At which biaxial strain in the (001) plane does the density of SrO (rock salt) come to 5.00 g/cm³, within 0.01 g/cm³? Calculations with PBEsol, carried out in the unnamed code, are used to answer this. Runs are possible at -1.6, -0.8, 0, +0.8 and +1.6 %, and at no intermediate or other setting.

At 0 %, the first calculation yields 5.12 g/cm³.
With the value too high, the choice of the next setting follows from physics: stretching a crystal usually lowers its density. The run at +1.6 % gives 5.00 g/cm³.
The target is thus met within the tolerance, and the search concludes after two runs.